**On the thickness of a film with (11-20) faces required for a given band gap of AlInSbAs (P3m1)**

The aim is to find the thickness of a film with (11-20) faces at which the band gap of AlInSbAs (P3m1) equals 1.16 eV, within a tolerance of 0.05 eV. The calculations use PBEsol in VASP. The set of settings at which calculations were possible is limited to 4.3, 8.6, 13 and 17.3 Å.

The starting point is 4.3 Å, for which the calculation returns 1.64 eV. A value that is too high at an extreme setting leaves only one direction open. Accordingly, 8.6 Å was examined next, and it gave 1.17 eV. The result is therefore within the tolerance, and the search concludes.